**On the pressure required for a chosen mean nearest-neighbour distance in MgPbSeS (R3m)**

The aim is to find the pressure that brings the mean nearest-neighbour distance of MgPbSeS (R3m) to 2.55 Å with a tolerance of 0.01 Å. Calculations are carried out at the PBE level in Quantum ESPRESSO. Runs are available exclusively at 0, 2, 4 and 6 GPa, and no intermediate settings were examined.

Starting at 0 GPa, we obtain 2.59 Å.

The present value is too high. Because pressure usually brings the atoms closer together, the appropriate next setting is 2 GPa, and this yields 2.55 Å.

This value meets the target within the tolerance, and no further calculations are required.